### Matching a target maximum zone-centre phonon frequency without LO shift within crystals of space group P3m1 that contain selenium

Which of 11 crystals of space group P3m1 that contain selenium has a maximum zone-centre phonon frequency without LO shift of 216 cm⁻¹, within 10 cm⁻¹? I calculate the maximum zone-centre phonon frequency without LO shift one candidate at a time with PET-OMAD-S+D3(BJ) in UPET. The table below lists the mean nearest-neighbour distance of every candidate, taken from earlier calculations.

| candidate | mean nearest-neighbour distance (Å) |
|---|---|
| Al4Se3S | 2.4010 |
| Al4SeS3 | 2.3328 |
| NaPTeSe | 2.5457 |
| Cd6TeSe3S2 | 2.5712 |
| Zn6TeSe3S2 | 2.3745 |
| MgCd5Se6 | 2.5899 |
| YAgSe2 | 2.6053 |
| Na2Al2Se3S | 2.3661 |
| Zn5PbTe3Se3 | 2.5219 |
| Zn2Cd4Se3S3 | 2.4528 |
| Mg6TeSe3S2 | 2.5050 |

Earlier results for crystals of space group P3m1 that contain selenium show that those with a larger mean nearest-neighbour distance mostly have a lower maximum zone-centre phonon frequency without LO shift. I use this to guide the choice.

The first candidate is Zn2Cd4Se3S3, and its maximum zone-centre phonon frequency without LO shift comes out as 315 cm⁻¹. Too high. I pick NaPTeSe, with a larger mean nearest-neighbour distance of 2.5457 Å, and get 368 cm⁻¹. The run for NaPTeSe goes against the tendency. Other factors besides the mean nearest-neighbour distance matter. To bring the value down, YAgSe2 with a larger mean nearest-neighbour distance (2.6053 Å) is calculated next: 221 cm⁻¹. It matches the target of 216 cm⁻¹, and I stop after three runs.